We determine the biaxial strain in the (0001) plane at which Ta2WMoSe8 (P3m1) attains a density of 9.010 g/cm³ to within 0.040 g/cm³, using PBE+D3(BJ) in VASP 6.6.1. No setting other than -3, -1.5, 0, +1.5 and +3 % can be sampled.

A first calculation at 0 % returns 8.557 g/cm³.

-3 % is chosen next because the value is too low and stretching a crystal usually lowers its density. This run gives 9.011 g/cm³.

The search is complete after two runs, since this value matches the target within the tolerance.